### Selecting from crystals that contain yttrium by band gap

For 10 crystals that contain yttrium, PBE calculations in GPAW with local orbitals determine the band gap one crystal at a time until one matches 0.828 eV within 0.200 eV. Each candidate comes with a known mean atomic mass, listed below.

```
candidate	structure	mean atomic mass (u)
YBe2N2Cl	P-6m2	28.4
Y2Si2O7	C2/m	31.5
YTaO4	C2/c	55.6
YHO2	Pmn2_1	30.5
Y2GaSn2As	Amm2	93.3
Y2ZrO5	Cmcm	43.6
YTlGe	Cmcm	122.0
YGa2Pt2	I4/mmm	123.7
YCu	CsCl type	76.2
Y2Cl3	C2/m	56.8
```

Earlier results for crystals that contain yttrium show that those with a higher mean atomic mass mostly have a smaller band gap. This guides the choice among the candidates.

The first candidate is YGa2Pt2, with a band gap of 0.000 eV.

The result falls short of the target. We pick YTlGe, with a lower mean atomic mass of 122.0 u, and obtain 0.000 eV.

Too low, so we choose Y2GaSn2As, whose mean atomic mass is lower at 93.3 u. Its result is 0.000 eV.

Since the value is too low, we move to a lower mean atomic mass and calculate YCu (76.2 u), which yields 0.000 eV.

That is too low, so the next candidate has a lower mean atomic mass: Y2Cl3, at 56.8 u. It gives 0.774 eV.

With this result inside the tolerance, the search is complete.